At which share of Te replaced by Se does the volume per atom of ZnTe (zinc blende) come to 22.67 Å³, within 0.30 Å³? Calculations with Stillinger-Weber in LAMMPS are used to answer this. Calculations are available only at the following settings: 0, 25, 50, 75 and 100 %.

Starting at 25 %, the calculation returns 26.89 Å³. Being too high, and with the direction not yet known from one run, the result calls for a second run at 75 %. This gives 24.31 Å³. Moving further in the same direction, the next run at 100 % gives 22.77 Å³, since the last step was not sufficient. The result agrees with the target of 22.67 Å³ within the tolerance, so no further runs were made.